Candidates are taken from 12 single layers and calculated one by one with VASP at the r2SCAN+D3(BJ) level, until one has an ionisation energy within 0.1 eV of 5.2 eV. For each candidate, the mean nearest-neighbour distance from earlier calculations is listed below.

| candidate | mean nearest-neighbour distance (Å) |
|---|---|
| BiSb3Te4Se2 | 2.9680 |
| HfSe2 | 2.6656 |
| BaSnF4 | 2.3226 |
| Hf4Se3S5 | 2.5635 |
| GaIn5Se4S2 | 2.5508 |
| ZrMo2O8 | 1.7824 |
| BiBrO | 2.6105 |
| Mg3ICl5 | 2.5389 |
| Ga2In4TeSe5 | 2.5824 |
| Ge2CO2 | 1.8299 |
| HfS3 | 2.3220 |
| HfSnS4 | 2.5435 |

For single layers, earlier results indicate that the ionisation energy is mostly lower where the mean nearest-neighbour distance is larger. Candidates are selected accordingly. The search starts with HfSe2, which gives 5.9 eV. Since the value is above the target, BiSb3Te4Se2 is chosen for its larger mean nearest-neighbour distance (2.9680 Å). Result: 5.2 eV. The result matches 5.2 eV, so this crystal is the one sought. The search ends after two runs.